So, for SiC (R3m), we're looking for the biaxial strain in the (10-10) plane where the density comes out at 3.181 g/cm³, within 0.005 g/cm³. Each run is an MEAM calculation in LAMMPS. Our options for the calculation are 0, +0.8, +1.6 and +2.4 %. Any answer has to be one of these.

The first run, at 0 %, gives 3.215 g/cm³.

With the value too high, and given that stretching a crystal usually lowers its density, the next setting to try is +1.6 %. It gives 3.146 g/cm³.

From a linear estimate based on the last two runs, the target should be near +0.79 %, so the next run is at +0.8 %, the nearest available, giving 3.180 g/cm³.

That is within the tolerance, so we stop.